Among 11 crystals that contain oxygen, one with a Young's modulus of 59.48 GPa is sought. The tolerance is 6.00 GPa. Candidates are calculated one after the other with SevenNet-0 in SevenNet 0.13.0.

Earlier calculations give the formation energy of each candidate. The table lists them.

```json
[
  {"candidate": "Y4ZnAs4O (P-43m)", "formation energy (eV/atom)": -1.5002},
  {"candidate": "KBa4Bi3O (I4/mcm)", "formation energy (eV/atom)": -1.2806},
  {"candidate": "GdYIn2O6 (Cm)", "formation energy (eV/atom)": -2.4936},
  {"candidate": "CaInAsO (P6_3mc)", "formation energy (eV/atom)": -1.4101},
  {"candidate": "TiSiO4 (I4_1md)", "formation energy (eV/atom)": -2.7790},
  {"candidate": "La2YAlO6 (R-3)", "formation energy (eV/atom)": -3.3528},
  {"candidate": "CeGd3O4 (Amm2)", "formation energy (eV/atom)": -2.7468},
  {"candidate": "Zr3HfO8 (P1)", "formation energy (eV/atom)": -3.4311},
  {"candidate": "Mg4HfGeO8 (P3m1)", "formation energy (eV/atom)": -2.5708},
  {"candidate": "Ba2NbBiO6 (P4/mmm)", "formation energy (eV/atom)": -2.3556},
  {"candidate": "SrCaHf2O6 (Amm2)", "formation energy (eV/atom)": -3.3458}
]
```

Earlier results for crystals that contain oxygen show a trend. Those with a higher formation energy mostly have a lower Young's modulus. This guides the choice. The rule applies only to crystals that contain oxygen.

A first calculation for Y4ZnAs4O gives 81.43 GPa. This lies above the target. The search moves to a higher formation energy. The candidate is KBa4Bi3O (-1.2806 eV/atom), and it gives 30.52 GPa. A linear estimate from the last two results points to a formation energy near -1.4055 eV/atom. The closest candidate left is CaInAsO, with -1.4101 eV/atom. Its result is 56.91 GPa. The match is found. The search ends here, after three runs.